The question here is which of 17 crystals of space group P-3m1 has an elastic constant C44 of 120.42 GPa, within 7.00 GPa. We calculate the elastic constant C44 for one candidate at a time, using MACE-MPA-0 in MACE.

For each candidate, the mean nearest-neighbour distance from earlier calculations is listed here.

| candidate | mean nearest-neighbour distance (Å) |
|---|---|
| Ti2NbCN2 | 2.154 |
| Ti4In2CO | 2.335 |
| Y3C2I | 2.625 |
| Hf4Ru2BN | 2.404 |
| Co2PdSi6 | 2.312 |
| TaNbC | 2.196 |
| HfMoN2 | 2.246 |
| VMoAs2 | 2.504 |
| ZrPb2O6 | 2.272 |
| Ti2NbN3 | 2.125 |
| GaInFe2O6 | 2.024 |
| LaMg2Ge2 | 2.849 |
| ScAl2BiO6 | 1.949 |
| W2TeO9 | 1.919 |
| AlIr2Si2 | 2.416 |
| NiRh2 | 2.594 |
| NiRuBi2 | 2.739 |

In crystals of space group P-3m1, as earlier results show, the elastic constant C44 mostly decreases as the mean nearest-neighbour distance becomes larger. This served as our guide in the search.

The first candidate is ZrPb2O6, and its elastic constant C44 comes out as 84.49 GPa. To bring the value up, we take Ti2NbN3, which has a smaller mean nearest-neighbour distance (2.125 Å). This gives 197.09 GPa. A linear estimate from the last two results gives a mean nearest-neighbour distance of about 2.225 Å. The closest remaining candidate is HfMoN2, at 2.246 Å. It gives 126.86 GPa. This is the crystal we were looking for, so the search ends here.